## Search over pressure for a given volume per atom in ZrSi2GeO8 (P3)

For ZrSi2GeO8 (P3), the pressure that gives a volume per atom of 15.723 Å³, within 0.200 Å³, is sought here with r2SCAN in VASP. The accessible settings are limited to 0, 2, 4 and 8 GPa, and no intermediate values can be run.

Starting at 0 GPa, the result is 18.688 Å³.

Physically, pressure lowers the volume per atom. The value so far being too high, the next run uses 4 GPa and produces 16.670 Å³.

The last step went the right way but not far enough, so the next run is at 8 GPa, further on. It gives 15.644 Å³.

This meets the target of 15.723 Å³ within the tolerance, and no further runs are needed after three runs.